Here I determine the share of Se replaced by S at which Ge3Sb2Te3Se3 (Cm) reaches a maximum zone-centre vibration frequency of 221.5 cm⁻¹, within 6.0 cm⁻¹, by calculation with PET-MAD-S 1.6 in UPET. The settings available to me are 0, 33.3, 66.7 and 100 %, and nothing in between.

The first run, at 33.3 %, gives 256.1 cm⁻¹. Too high. I need a second run to see which way to move, and at 66.7 % I obtain 338.4 cm⁻¹. This took the result further from the target. I go to 0 % on the other side and obtain 224.6 cm⁻¹. The result lies within the tolerance, and I end the search.